## Searching over biaxial strain in the (10-10) plane for a target density in HfTiC (R3m)

I looked for the biaxial strain in the (10-10) plane at which HfTiC (R3m) has a density of 8.96 g/cm³, allowing 0.01 g/cm³ either way, and used PBEsol in GPAW for every run. Runs can be done at 0, +0.5, +1 and +1.5 % and at no other setting.

The first run, at 0 %, gave 9.16 g/cm³. The current value is too high. Stretching a crystal usually lowers its density, so I chose +0.5 % as the next setting. It gave 9.09 g/cm³.

The last two runs put the target at about +1.43 % on a straight line. At +1.5 %, the nearest available setting, I got 8.96 g/cm³. Since this lies within the tolerance, no further runs were needed. The search took three runs in total.